Using WC in FLEUR, we calculate the minimum direct gap of 12 crystals that contain selenium one by one until a value of 1.0 eV, within 0.1 eV, turns up. Before these calculations, the structures were relaxed with PBEsol. The mean atomic mass of each candidate is already known and listed below:

```
candidate   structure  mean atomic mass (u)
MgHgSe2          P3m1                 95.71
Pb4Te2SeS        P2/m                149.38
InSe             Pnnm                 96.90
Na2Li2SeO         R3m                 25.81
RuSe2            Pnnm                 86.34
Zn4SeS3          P3m1                 54.58
PbSe        rock salt                143.09
ZnSe           P6_3mc                 72.18
SrPb3Se2S2       R-3m                116.41
Pb2TeSe         P-4m2                155.24
K4SrSe2I2      P4/mmm                 72.86
Bi4Te3Se3          C2                145.56
```

Among crystals that contain selenium, a higher mean atomic mass has mostly gone with a smaller minimum direct gap in earlier results, and this guides which candidate we try. Candidate one: Zn4SeS3. Result: 1.5 eV. The value is above the target. A higher mean atomic mass is therefore sought, and MgHgSe2 (95.71 u) is calculated next, giving 0.2 eV. From the last two results, a linear estimate places the target at a mean atomic mass of about 70.40 u. Among the candidates left, ZnSe with 72.18 u is nearest. It gives 1.2 eV. A linear estimate based on the last two results gives a mean atomic mass of about 76.89 u. The closest remaining candidate, K4SrSe2I2 with 72.86 u, gives 1.9 eV. With K4SrSe2I2, the value moved the wrong way despite the guide, which shows that the mean atomic mass does not decide everything. We carry on. Since the result lies above the target, the next candidate should have a higher mean atomic mass. The crystal RuSe2, with 86.34 u, gives 1.1 eV. This crystal meets the target, and the search ends after five runs.